We are looking for a crystal with an effective hole mass of 0.55 mₑ, give or take 0.06 mₑ, among 11 crystals that contain aluminium. Each candidate is calculated in turn with r2SCAN+rVV10, using the unnamed code. From earlier work, the minimum direct gap of each candidate is as follows.

| candidate | structure | minimum direct gap (eV) |
|---|---|---|
| AlGa3In2N6 | P3m1 | 0.9 |
| LaAl2GaO6 | R3 | 4.8 |
| MgHfAl2O6 | R32 | 4.5 |
| AlB3N4 | C2/m | 3.1 |
| MgHfAl2O6 | P4/mmm | 3.7 |
| RbKAl2H8 | Cmmm | 3.1 |
| Al2Bi2Te3S3 | Pm | 0.8 |
| Sc5AlN6 | P-6m2 | 1.8 |
| AlInBN3 | P3m1 | 1.4 |
| AlGaAsP | Pmm2 | 1.7 |
| Al3SbAsP | Imm2 | 1.5 |

For crystals that contain aluminium, earlier data show a larger effective hole mass mostly accompanying a larger minimum direct gap. That trend informs which candidate comes next. The calculation for MgHfAl2O6 (R32), the first candidate, gives 0.84 mₑ. That is too high, so a crystal with a smaller minimum direct gap is next: MgHfAl2O6 (P4/mmm), whose minimum direct gap is 3.7 eV. It gives 1.76 mₑ. Against expectation, MgHfAl2O6 (P4/mmm) lands further from the target. Minimum direct gap is evidently not the only factor, and the search continues. Since that is too high, AlGa3In2N6 is run next for its smaller minimum direct gap (0.9 eV). It gives 0.55 mₑ. This is the crystal we were looking for, so the search stops here.